### Crystals of space group P-3m1: looking for a chosen mean nearest-neighbour distance

Which of 14 crystals of space group P-3m1 has a mean nearest-neighbour distance of 2.90 Å, within 0.04 Å? We calculate the mean nearest-neighbour distance one candidate at a time with PBEsol in VASP. Below is the mean atomic mass for all candidates, known before the search starts.

| candidate | mean atomic mass (u) |
|---|---|
| ScTiN2 | 30.21 |
| In3Rh2 | 110.06 |
| Ge2SnSe3 | 83.48 |
| CuPd5Sn6 | 108.99 |
| Li2AlGaO4 | 21.82 |
| NbMo2 | 94.94 |
| TiTa2CN2 | 74.97 |
| ScAl2GaO6 | 26.46 |
| Hf5NbC4 | 103.34 |
| ScTlCu2O4 | 55.05 |
| Al2GaInS6 | 43.09 |
| HfTi | 113.18 |
| Ba3ZrPb2O9 | 70.77 |
| Ba5Ta2Nb2O15 | 61.43 |

Among crystals of space group P-3m1, a higher mean atomic mass has mostly gone with a larger mean nearest-neighbour distance in earlier results. We use that to guide the choice.

The first candidate is Al2GaInS6, and its mean nearest-neighbour distance comes out as 2.40 Å.

That is too low, so a crystal with a higher mean atomic mass is next: Ge2SnSe3, whose mean atomic mass is 83.48 u. It gives 2.82 Å.

The linear estimate from the last two results is a mean atomic mass of about 91.17 u. We take NbMo2, at 94.94 u the nearest one left, and get 2.74 Å.

The step to NbMo2 went against expectations and away from the target. The mean atomic mass alone does not decide the outcome, and we continue from here. With the value too low, the next candidate is CuPd5Sn6, with a higher mean atomic mass (108.99 u). It yields 2.69 Å.

The result for CuPd5Sn6 moved away from the target, against the rule of thumb, so the mean atomic mass is clearly not all that counts. We carry on with the search. Since the result is below the target, the next candidate has a higher mean atomic mass. The choice is HfTi (113.18 u), which gives 2.89 Å.

So this is the one, and no further candidates need checking.